Among 8 crystals with the Heusler structure that contain antimony, we are looking for one with a minimum optical phonon frequency of 62 cm⁻¹, within 3 cm⁻¹. We compute the minimum optical phonon frequency for one crystal after another, using PBEsol in Quantum ESPRESSO.

We start from what earlier calculations tell us about the mean nearest-neighbour distance of each candidate:

```
candidate  mean nearest-neighbour distance (Å)
NaAu2Sb                                 2.9498
Ba2AgSb                                 3.5414
MnNi2Sb                                 2.5845
Mg2AgSb                                 3.0045
NaAg2Sb                                 2.9612
MnPt2Sb                                 2.7761
Ca2AgSb                                 3.2167
FeNi2Sb                                 2.5650
```

Among crystals with the Heusler structure that contain antimony, earlier results show that a larger mean nearest-neighbour distance mostly comes with a lower minimum optical phonon frequency. This guides which candidate we try next. We start with FeNi2Sb, and its minimum optical phonon frequency comes out as 137 cm⁻¹. The result exceeds the target. The next choice, Ca2AgSb, has a larger mean nearest-neighbour distance of 3.2167 Å and gives 65 cm⁻¹. This is the one, so we stop the search here.